For Hf6CoBi2 (P-62m), the task is to find the biaxial strain in the (0001) plane at which the mean nearest-neighbour distance comes to 2.8440 Å, give or take 0.0020 Å. The runs were done with PBE in VASP. One thing to be aware of is that the setting cannot be varied freely. Runs are possible at -3, -1.5, 0, +1.5 and +3 % and at no other values.

I started at 0 %, which gives 2.8337 Å. The current result is too low, and stretching a crystal usually moves its atoms apart. Putting those two together, the next setting to try was +3 %. It gave 2.8503 Å.

From the last two runs, a linear estimate gives about +1.9 %. Taking the nearest available setting, +1.5 %, the result is 2.8453 Å. This result is within the tolerance, which ends the search.

Below are all the runs described above, listed in the order I made them.

```
strain (%)  mean nearest-neighbour distance (Å)
0                                        2.8337
3                                        2.8503
1.5                                      2.8453
```